The question is which of 12 crystals of space group P4/mmm reaches a volume per atom of 21.49 Å³, within 1.00 Å³. We answer it by calculating one candidate after the other with PBE+D3(BJ) in VASP.

We start from the mean atomic mass of the candidates, known in advance and given in the following table.

```
candidate,mean atomic mass (u)
CuCl2,44.8
Cs3HI2,108.9
Rb5PH2,57.5
K3HI2,62.0
ZnCdO2,52.4
Rb5PF2,62.0
BiSe3,111.5
ZnPbF6,48.3
AlIn,70.9
Mg3ZnO4,25.3
AuBi,203.0
GaCuS2,49.3
```

We let earlier results for crystals of space group P4/mmm guide the choice. In those, a higher mean atomic mass mostly came with a larger volume per atom.

1. The search opens with Mg3ZnO4. Its volume per atom is 9.45 Å³.
2. Since we are below the target, we choose a crystal with a higher mean atomic mass. AlIn, at 70.9 u, gives 21.14 Å³.

The search is finished, since this crystal comes close enough to 21.49 Å³. It took two runs.